## Matching a chosen maximum zone-centre phonon frequency without LO shift within crystals that contain zinc

Aim: among 11 crystals that contain zinc, find one with a maximum zone-centre phonon frequency without LO shift of 219.11 cm⁻¹, within 10.00 cm⁻¹. Candidates are calculated one by one with PBEsol in the unnamed code.

Values of mean nearest-neighbour distance for the candidates come from earlier calculations and are given below.

```
candidate	structure	mean nearest-neighbour distance (Å)
Mg2Zn2TeS3	P3m1	2.419
Zn5Te4Se	R3m	2.568
ZnTeH4N2	P2_1	1.361
Zn3CdSe4	P-4m2	2.468
CaMgZn4As4	P2/m	2.564
Zn2CdTe3	I-4m2	2.664
LaMg2Zn2	I4/mmm	2.763
Zn3CdO4	P4/mmm	2.089
ZnGeAs2	I-42d	2.438
ZnCo	P6/mmm	2.433
Zn2Si	antifluorite	2.518
```

In earlier results for crystals that contain zinc, the maximum zone-centre phonon frequency without LO shift was mostly lower where the mean nearest-neighbour distance was larger. This rule, limited to crystals that contain zinc, informs the selection.

For ZnTeH4N2, the first candidate, the maximum zone-centre phonon frequency without LO shift is 3314.00 cm⁻¹.

Too high. The next candidate should have a larger mean nearest-neighbour distance, so Zn2CdTe3 (2.664 Å) is tried. It gives 184.15 cm⁻¹.

A straight line through the two latest results meets the target at a mean nearest-neighbour distance of about 2.649 Å. Zn5Te4Se (2.568 Å) is the nearest still untried, and it gives 220.45 cm⁻¹.

That result meets the target of 219.11 cm⁻¹, and the search stops after three runs.